Adjusting biaxial strain in the (11-20) plane to bring MgZnCdO3 (P-3m1) to a target band gap

Target for MgZnCdO3 (P-3m1): a band gap of 0.992 eV, within 0.006 eV. I vary the biaxial strain in the (11-20) plane and calculate each setting with PBEsol in Quantum ESPRESSO 7.5. Runs are possible at -2, -1, 0, +1 and +2 % only, so I have to work with those points.

Run 1, at 0 %, gives 0.975 eV. Too low, and the direction is unknown after one run. Second run at +2 %: 0.788 eV. The last step went the wrong way. At -1 %, on the opposite side, I get 1.003 eV. Search finished with no setting inside the tolerance. -1 % and 0 % sit next to each other and their results enclose 0.992 eV. The better of the two is -1 %, giving 1.003 eV. A straight line through both results crosses 0.992 eV at about -0.6 %.